We want the strain along [0001] under uniaxial stress that brings the transverse strain of TiSiC2 (R3m) to -0.19 %, with a tolerance of 0.04 %. To find it, we run calculations with PBE in VASP at several settings. Keep in mind that results can be obtained for -2, -1, +1 and +2 % only, so those are the settings we can check.

At -2 %, the first calculation gives 0.45 %.

With the result too high, we use a piece of physics: a crystal that is stretched in one direction usually shrinks across it. That puts the next setting at +1 %, and the calculation gives -0.21 %. That is close enough to the target of -0.19 %, and we can stop.